Sc2Te2Se (R-3m): choosing the biaxial strain in the (0001) plane to obtain a given mean nearest-neighbour distance

At what biaxial strain in the (0001) plane does the mean nearest-neighbour distance of Sc2Te2Se (R-3m) come to 2.847 Å, within a tolerance of 0.001 Å? This is settled by calculations at the r2SCAN+rVV10 level in the unnamed code. Calculations are, however, available only at 0, +0.8, +1.6 and +2.4 %, so the answer must be drawn from these settings alone.

Starting at 0 %, one obtains 2.826 Å. +1.6 % is the setting taken next. The reasoning is straightforward: the value is at present too low, and stretching a crystal usually moves its atoms apart. At +1.6 % the calculation gives 2.840 Å. A linear estimate from the last two points places the target near +2.40 %, so the next run is at +2.4 %, the closest setting available. It gives 2.847 Å. The search ends at +2.4 %, which gives 2.847 Å and thus meets the target of 2.847 Å. It required three runs.